At which shear strain between [110] and [001] does WSi2 (I4/mmm) have a mean nearest-neighbour distance of 2.579 Å? Tolerance 0.001 Å. Runs use r2SCAN in the unnamed plane-wave code. The available settings are 0, +1.5, +3 and +4.5 %. Nothing in between can be run.

At 0 % the value is 2.589 Å. The first run used the setting at one end of the range. Its value was too high. Only settings on one side are left, so +1.5 % is next. It gives 2.584 Å. A line through the last two points hits the target near +3.0 %. Closest option is +3 %. Got 2.579 Å. This is within the tolerance of the target. The search ends.

Table of runs, in order:

| strain (%) | mean nearest-neighbour distance (Å) |
|---|---|
| 0 | 2.589 |
| 1.5 | 2.584 |
| 3 | 2.579 |